The question now is at which pressure the lattice parameter b of MnHO2 (P2_1/c) reaches 5.12 Å, to within 0.01 Å. I answer it with PBE+U calculations in SIESTA 5.4.2. Runs are possible at 0, 4, 8 and 16 GPa, and at no other settings.

I begin at 0 GPa, which gives 5.37 Å.

Since the value is too high and pressure usually shortens the lattice parameters, I shift to 8 GPa. The result there is 5.21 Å.

A linear estimate based on the last two runs points to about 12.5 GPa. At 16 GPa, the nearest available setting, the result is 5.11 Å.

That is within the tolerance, so I stop here.

Here I summarise all of the runs above, keeping the order in which I made them.

```
pressure (GPa)  b (Å)
0                5.37
8                5.21
16               5.11
```